Which thickness of a film with (001) faces gives Na4ZnCdS4 (I222) a band gap of 2.13 eV, within 0.01 eV? To find out, we calculate the band gap with PBEsol in GPAW 26.7.0 at several settings. Only the settings 5.4, 10.9, 16.3 and 21.8 Å are open to calculation, and no values in between can be tried.

Starting at 21.8 Å, we find 2.10 eV. An extreme setting was used first, and it produced a value below what we want. The search can only go one way from there. The next run, with 16.3 Å, gives 2.13 eV. The search is finished, since this value is close enough to 2.13 eV. It took two runs.